Our aim is to tune the strain along [11-20] under uniaxial stress until the volume per atom of Al2GaAsP2 (P3m1) equals 21.14 Å³ within 0.01 Å³, with every step computed using MACE-MPA-0+D3(BJ) in MACE 0.3.16. In answering it, we can draw only on calculations at -1, 0, +1 and +2 %, the settings at which runs are possible.

The search opens with a run at +1 %, and the result is 21.06 Å³. The result up to this point is too low. It is known that stretching a crystal usually gives it more volume, so the setting has to be shifted accordingly, and with +2 % the calculation gives 21.14 Å³. That is within the tolerance around the target of 21.14 Å³, which brings the search to an end.